The question is which share of Sc replaced by Lu brings the density of ScAuSn (half-Heusler) to 9.951 g/cm³ within 0.100 g/cm³. It is answered by runs with PBE in the unnamed plane-wave code. The available settings are limited to 0, 25, 50, 75 and 100 %.

The first run is at 25 % and gives 9.290 g/cm³.

The result is too low, and one run cannot show the direction. So the next run is at 50 %, which gives 9.890 g/cm³. This is within the tolerance of the target. The search ends with two runs in total.